The biaxial strain in the (001) plane at which NaF (rock salt) attains a strain normal to the plane of -0.608 %, within 0.070 %, is sought through calculations with PBEsol in VASP. Values exist only at -1.6, -0.8, +0.8 and +1.6 %, with no intermediate settings.

The first run, at -1.6 %, gives 0.694 %. It is known that a crystal that is stretched in a plane usually gets thinner across it. As the value obtained so far is too high, -0.8 % is chosen next and yields 0.343 %. A linear estimate places the target at about +1.37 %. The run at the nearest setting, +1.6 %, yields -0.648 %. As this lies within the tolerance, no further runs are needed. The search took three runs.